# A target maximum zone-centre phonon frequency without LO shift sought across crystals that contain indium

The aim is to identify, among 11 crystals that contain indium, a crystal whose maximum zone-centre phonon frequency without LO shift is 192.72 cm⁻¹ to within 20.00 cm⁻¹. Candidates are calculated one after another with PBE using SIESTA. Each candidate's bulk modulus has already been calculated. The values are given in the table below.

```
candidate         structure  bulk modulus (GPa)
GaIn2Sb3                 Cc               38.73
InCdS2Br               C2/m               37.06
NaIn5S8               F-43m               52.28
AlInP2                  R3m               68.69
In2Cd          antifluorite               34.47
InBAsP                 Pmm2               79.90
YIn2N3                P-3m1              149.47
TiInO3     cubic perovskite              175.32
Lu2InN3              I4/mmm              164.77
InCuW2O8                 P2              123.66
InAg3            Cu3Au type               84.22
```

The choice of candidate is guided by earlier results for crystals that contain indium: where the bulk modulus is higher, the maximum zone-centre phonon frequency without LO shift is mostly higher as well.

The first candidate is AlInP2, with a maximum zone-centre phonon frequency without LO shift of 411.56 cm⁻¹. The value is above the target. Next comes a crystal with a lower bulk modulus: In2Cd, at 34.47 GPa. Its result is 113.05 cm⁻¹. A straight line through the last two results puts the target at a bulk modulus of about 43.60 GPa. Of the remaining candidates, GaIn2Sb3 comes nearest (38.73 GPa) and gives 197.19 cm⁻¹. As the result falls within the tolerance, this crystal is the one the search was for.